For Al (fcc), the phonon-limited resistivity at 300 K should reach 1.16 μΩ cm, within 0.06 μΩ cm. The task is to find the pressure at which this happens. Each run is an r2SCAN calculation in the unnamed plane-wave code. Results can be computed for 0, 5, 10, 15 and 20 GPa, but not for any other setting.

A first run is made at 10 GPa. It gives 1.42 μΩ cm.

This is too high. One result is not enough to tell which way to change the setting. I therefore tried 5 GPa, which gives 1.72 μΩ cm.

Following a straight line through the last two points, the target lies near 14.3 GPa. The next run is therefore at 15 GPa. It gives 1.18 μΩ cm.

This result is within the tolerance of the target. The search ends here.